## Finding the pressure that gives CaSn2PbO6 (Pmm2) a wanted lattice parameter b

The task: find the pressure at which CaSn2PbO6 (Pmm2) has a lattice parameter b of 7.941 Å, to within 0.008 Å. Each run is an r2SCAN calculation in VASP. Keep in mind that runs can be done at 0, 3, 6 and 12 GPa and nowhere in between.

The search begins at 0 GPa, which gives 8.112 Å. The value is too high. Since pressure usually shortens the lattice parameters, the next setting to try is 3 GPa, which gives 8.064 Å. From the last two runs, a linear estimate puts the target at about 10.7 GPa. At 12 GPa, the nearest available setting, the result is 7.942 Å. That is close enough to the target of 7.941 Å, and we are done after three runs.